Dependence of the mean nearest-neighbour distance of Al2Ni (CdI2 type) on strain along [0001] under uniaxial stress

We determine the strain along [0001] under uniaxial stress at which the mean nearest-neighbour distance of Al2Ni (CdI2 type) reaches 2.4556 Å, within 0.0010 Å, using rev-vdW-DF2 calculations in CP2K. Calculations are available only at -2.4, -1.6, -0.8 and 0 %.

We begin at 0 %, which gives 2.4703 Å. It is known that stretching a crystal usually moves its atoms apart. As the result was too high, the search moved to -1.6 % and obtained 2.4552 Å. The result meets the target of 2.4556 Å within the tolerance, ending the search after two runs. By interpolating between the runs, we estimate that exactly 2.4556 Å corresponds to about -1.558 %.